Target: a density of 4.55 g/cm³ for Si3Ge3Sn2 (Cm), within 0.01 g/cm³. Variable: biaxial strain in the (100) plane. Method: PBEsol in GPAW 26.7.0. Runs are available only at -1.6, -0.8, 0, +0.8 and +1.6 %.

The first run, at -1.6 %, gives 4.70 g/cm³. The value is too high. Since stretching a crystal usually lowers its density, the next setting is 0 %, which gives 4.60 g/cm³. From a straight line through the two latest results, the target is expected near +0.80 %. At +0.8 %, the nearest setting available, the result is 4.55 g/cm³. This is within tolerance. The search ends.

Complete run log, in sequence:

| strain (%) | density (g/cm³) |
|---|---|
| -1.6 | 4.70 |
| 0 | 4.60 |
| 0.8 | 4.55 |